For YScAl2O6 (P-3m1), the biaxial strain in the (10-10) plane is varied until the band gap reaches 4.595 eV, within 0.010 eV. Each value comes from r2SCAN in VASP 6.6.1. Settings available for runs: -2.4, -1.2, 0, +1.2 and +2.4 %. Intermediate values are not covered.

The search begins at 0 %, with a result of 4.663 eV.

That is too high, and one run does not show which way to go, so a second run is made at +1.2 %. It gives 4.589 eV.

With this result inside the tolerance, the search is complete.

Exactly 4.595 eV would need about +1.10 %, interpolated from the runs.